Sought: the strain along [010] under uniaxial stress at which BaSrHf2O6 (P4/mmm) has a uniaxial stress of -2.4 GPa, within 0.5 GPa. Calculated with PBE+D3(BJ)-ATM in the unnamed code. Calculations can be run at -2, -1, +1 and +2 % only.

The search starts at +1 %, with a result of 2.3 GPa. So far the result is too high, and because more stretching needs more tensile stress, the search moves to -1 %: -2.4 GPa. This meets the target within the tolerance. The search ends after two runs.